Matching a wanted band gap within crystals of space group R-3m that contain oxygen: a computational search

Using FLEUR MaX-R8.1 with PW91, we calculate the band gap of 10 crystals of space group R-3m that contain oxygen, one at a time, until one reaches 3.4 eV within 0.1 eV. Structural relaxation was done separately, with PBEsol. The table below gives the known mean atomic mass of every candidate.

```
candidate	mean atomic mass (u)
NiO	37
NaCoO2	28
CdAgO2	63
NaCdO2	42
LiRhO2	35
RbKSn2O3	59
Mg3ZnO4	25
RhAgO2	61
Zr2NO	53
LiCdO2	38
```

Among crystals of space group R-3m that contain oxygen, a higher mean atomic mass has mostly gone with a smaller band gap in earlier results. We use this to pick candidates.

We start with NaCoO2, which gives 1.0 eV. The result is below the target. Next is Mg3ZnO4, with a lower mean atomic mass of 25 u, giving 3.4 eV. The search ends here, since this crystal is the one that matches 3.4 eV.